### Adjusting pressure to reach a target lattice parameter c in MgZnSe2 (R-3m)

At which pressure does the lattice parameter c of MgZnSe2 (R-3m) come to 18.79 Å, to within 0.01 Å? This question is addressed through PBE calculations carried out in VASP. The runs are restricted to 0, 0.5, 1 and 1.5 GPa, and no other settings are available.

The initial run was made at 0 GPa and produced 18.84 Å.

The value obtained so far is too high. Since pressure usually shortens the lattice parameters, the next run was made at 0.5 GPa, which gives 18.79 Å.

The tolerance is met, and the search is accordingly closed.